Goal: one of 8 crystals of space group P4bm with a mean nearest-neighbour distance of 1.82 Å, within 0.01 Å. Candidates are calculated singly with PBE in Quantum ESPRESSO.

The candidates and their known mean atomic mass are as follows.

| candidate | mean atomic mass (u) |
|---|---|
| Sr2TiSi2O8 | 31.3 |
| Ba2ZrSi2O8 | 42.3 |
| Ba2TiSi2O8 | 39.0 |
| Sr2HfSi2O8 | 41.4 |
| Ba2HfSi2O8 | 49.0 |
| Ba2CrSi2O8 | 39.3 |
| Sr2Si2GeO8 | 33.2 |
| Sr2ZrSi2O8 | 34.7 |

I choose the next candidate using a trend seen earlier for crystals of space group P4bm: where the mean atomic mass is higher, the mean nearest-neighbour distance is mostly larger as well.

First I calculate Sr2TiSi2O8 and get 1.79 Å.

Below the target. A crystal with a higher mean atomic mass comes next, Ba2TiSi2O8 with 39.0 u, giving 1.80 Å.

Since this falls short, the next candidate should have a higher mean atomic mass. I choose Ba2ZrSi2O8, at 42.3 u, and get 1.84 Å.

Linear estimate from the last two runs: a mean atomic mass of about 40.6 u. Of those left, Sr2HfSi2O8 (41.4 u) is nearest and gives 1.82 Å.

The search ends with Sr2HfSi2O8, which gives 1.82 Å. I needed four runs.